Selecting from crystals that contain indium by mean nearest-neighbour distance

To find a mean nearest-neighbour distance of 2.231 Å, within 0.010 Å, among 9 crystals that contain indium, we calculate the mean nearest-neighbour distance of single candidates in turn, with r2SCAN in VASP.

We start from the mean atomic mass of the candidates, known in advance and given in the following table.

```
candidate            structure  mean atomic mass (u)
Y2ScIn3N6                   C2                 54.27
In4AsP3                  P-43m                 78.39
AlIn2BP4                    Cm                 48.92
Al2In2BN5                I-4m2                 36.44
Li2AlInSe4                 I-4                 58.95
InBi2BrO4               P4/mmm                 84.58
YSc2InN4                  Cmmm                 43.71
Al2GaIn2B3P8                Pm                 39.60
ScInO3        cubic perovskite                 41.55
```

We let earlier results for crystals that contain indium guide the choice. In those, a higher mean atomic mass mostly came with a larger mean nearest-neighbour distance.

Our first candidate, Al2In2BN5, has a mean nearest-neighbour distance of 1.912 Å.

Since we are below the target, we choose a crystal with a higher mean atomic mass. Li2AlInSe4, at 58.95 u, gives 2.461 Å.

A linear estimate from the last two results points to a mean atomic mass of about 49.52 u. Of those left, AlIn2BP4 is nearest at 48.92 u. It gives 2.230 Å.

This is the crystal we were looking for, and the search ends here after three runs.